The search covers 10 crystals that contain magnesium, with the aim of finding a maximum zone-centre phonon frequency without LO shift of 489.17 cm⁻¹ (tolerance 10.00 cm⁻¹). Candidates were calculated one after another with PBEsol in VASP. The mean nearest-neighbour distance of each candidate, taken from earlier calculations, is listed below.

```
candidate            mean nearest-neighbour distance (Å)
Mg3Te2Se (I-4m2)                                   2.690
Mg3ZnTe4 (P-43m)                                   2.702
MgTaNbO6 (P4_2nm)                                  1.988
MgZrInIr (F-43m)                                   2.840
MgGeO2 (R-3m)                                      2.189
MgZnPF (P-6m2)                                     2.268
MgNiO2 (R-3m)                                      2.086
MgFeF4 (Cmmm)                                      1.994
MgRu2 (cubic Laves)                                2.694
MgCd3S4 (P-4m2)                                    2.496
```

The choice of candidates relied on earlier results for crystals that contain magnesium, in which the maximum zone-centre phonon frequency without LO shift is mostly lower where the mean nearest-neighbour distance is larger.

The search starts with MgZrInIr, which gives 294.89 cm⁻¹. This is below the target, so a crystal with a smaller mean nearest-neighbour distance was chosen next: MgCd3S4, whose mean nearest-neighbour distance is 2.496 Å. It gives 353.65 cm⁻¹. The result is too low. The next candidate, MgGeO2, has a smaller mean nearest-neighbour distance (2.189 Å) and gives 486.83 cm⁻¹. With this result within the tolerance, the search is complete. It required three runs.